Dependence of the density of NiCu3Au2Sn2 (Pm) on biaxial strain in the (001) plane

At which biaxial strain in the (001) plane does the density of NiCu3Au2Sn2 (Pm) come to 11.197 g/cm³, within 0.020 g/cm³? We answer this with MACE-MPA-0 calculations in MACE 0.3.16. Calculations are available only at 0, +1.2, +2.4 and +3.6 %.

Starting at 0 %, we obtain 11.514 g/cm³. The value so far is too high. Since stretching a crystal usually lowers its density, the next run used +1.2 %, which gave 11.429 g/cm³. Drawing a straight line through the last two results gives about +4.5 % for the target. At +3.6 %, the nearest setting available, the result is 11.211 g/cm³. This result lies within the tolerance, which ends the search after three runs.